The task is to pick from 13 films that contain selenium the one whose ionisation energy is 4.82 eV, to within 0.05 eV. Each candidate in turn is calculated with PBEsol, using GPAW. The table below shows the mean nearest-neighbour distance of each candidate, as found in earlier calculations.

```
candidate,crystal structure,film,mean nearest-neighbour distance (Å)
ZnCdSe2(11-20),R3m,8.3 Å,2.45
Ca2TeSe(11-20),R3m,7.1 Å,2.81
Mg2PbSe3(001),–,"9 Å, Mg at the surface",2.84
MgSe(110),zinc blende,12.6 Å,2.53
AlAgSeS(010),Cc,4.1 Å,2.34
TiSnSe4(110),Imma,7.8 Å,2.51
GeSe2(110),I-42d,8.1 Å,2.30
BiSbTe2Se(010),Cm,4.3 Å,2.71
Ti3Sn3Se2S10(110),–,"8 Å, Se at the surface",2.40
Sn2PbSe2S(10-10),P-3m1,10.9 Å,2.77
GaCuSe2(110),I-42d,3.9 Å,2.35
CdPbTeSe(11-20),P3m1,9.2 Å,2.70
ScCuSe2(110),I-42d,6.0 Å,2.38
```

Among films that contain selenium, those with a larger mean nearest-neighbour distance mostly have a lower ionisation energy, according to earlier results. The search follows this. Sn2PbSe2S(10-10) is tried first. Its ionisation energy is 4.61 eV. That is too low. So we take a crystal with a smaller mean nearest-neighbour distance: CdPbTeSe(11-20), at 2.70 Å. It gives 4.82 eV. CdPbTeSe(11-20) gives 4.82 eV and so meets the target. That took two runs.